Among 12 films with (110) faces, one with an ionisation energy of 4.540 eV ± 0.090 eV is to be found. PBE calculations in the unnamed plane-wave code are made for one candidate at a time. Values of band gap, known for each candidate from previous calculations, are summarised in the following table.

```
candidate,crystal structure,film,band gap (eV)
ZnS(110),zinc blende,3.9 Å,2.81
YPtSb(110),half-Heusler,4.6 Å,0.18
ZnGeP2(110),I-42d,7.8 Å,0.72
HfPtSe2S2(110),Imm2,10.6 Å,0.26
AlN(110),zinc blende,12.4 Å,2.66
InAgSe2(110),I-42d,8.8 Å,1.02
NbN(110),I4_1md,9.3 Å,0.33
AlAgSe2(110),I-42d,10.7 Å,1.63
MgZnCd2S2O2(110),Amm2,7.0 Å,1.47
Ga2SbAs(110),–,"9 Å, As at the surface",0.60
CsAu(110),CsCl type,9.3 Å,1.45
Pb2SeS(110),P4mm,12.3 Å,1.21
```

Previous calculations on films with (110) faces mostly show a higher ionisation energy for those with a larger band gap. The search was guided accordingly.

A first calculation for ZnGeP2(110) yields 5.330 eV.

Since the value is too high, a smaller band gap is looked for. YPtSb(110) (0.18 eV) is chosen and gives 3.483 eV.

The linear estimate from the last two results is a band gap of about 0.49 eV. The remaining candidate nearest to that is Ga2SbAs(110), at 0.60 eV, and it gave 4.537 eV.

The target of 4.540 eV is met within the tolerance, so this crystal is the one that was looked for.